**Finding the thickness of a film with (001) faces that gives NaF (rock salt) a target band gap**

The task is to find the thickness of a film with (001) faces at which NaF (rock salt) has a band gap of 6.591 eV, within 0.005 eV. Calculations with SCAN in VASP 6.6.1 provide the answer. A separate PBEsol relaxation fixed the crystal structures before this step. You can run the calculation only at 6.9, 9.3, 11.6 and 13.9 Å.

A first calculation at 9.3 Å gives 6.550 eV. The result falls short of the target. A second run at 11.6 Å shows the direction and gives 6.576 eV. The value moved toward the target but did not reach it. You continue to 13.9 Å and get 6.589 eV. That meets the target within the tolerance. The search ends here, after three runs.

All runs from the steps above appear in the next table, in the order in which they were made.

| thickness (Å) | band gap (eV) |
|---|---|
| 9.3 | 6.550 |
| 11.6 | 6.576 |
| 13.9 | 6.589 |